The task is to find the shear strain between [0001] and [11-20] for which the maximum zone-centre phonon frequency without LO shift of SiGe3 (P3m1) equals 438.5 cm⁻¹, allowing 0.6 cm⁻¹. Runs are done with Tersoff in LAMMPS. We are restricted to 0, +2.25, +4.5 and +6.75 %. Any other setting cannot be run.

Began at 0 % and got 427.1 cm⁻¹. A value below the target at the end of the range leaves only one direction open. The run with +2.25 % comes next and gives 431.6 cm⁻¹.

The last two runs, joined by a straight line, meet the target at roughly +5.7 %. Using +6.75 %, the nearest available, gives 438.2 cm⁻¹. Inside the tolerance, so search finished. Total: three runs.

For reference, the full list of runs, in the sequence they were done:

```
strain (%)  max. phonon at Γ, no LO shift (cm⁻¹)
0                                          427.1
2.25                                       431.6
6.75                                       438.2
```